Using rigid-ion Morse in LAMMPS, I searched for the pressure that gives Mg2Zn3O5 (R3m) a lattice parameter c of 39.16 Å, within 0.02 Å. I could only run the calculations at 0, 1.5, 3 and 4.5 GPa.

Starting at 0 GPa, I get 39.48 Å. So far the result is too high, and pressure usually shortens the lattice parameters. I therefore tried 1.5 GPa next and got 39.35 Å. A linear estimate gives about 3.7 GPa. The nearest setting to that is 3 GPa, where the result is 39.21 Å. That moved in the right direction but fell short, so the next run is at 4.5 GPa, further on, with 39.09 Å. The search ends without a match. The target, 39.16 Å, falls between the results for the neighbouring settings 3 GPa and 4.5 GPa, and neither result is within the tolerance. My best run is 3 GPa, with 39.21 Å. A linear estimate between the two gives about 3.6 GPa.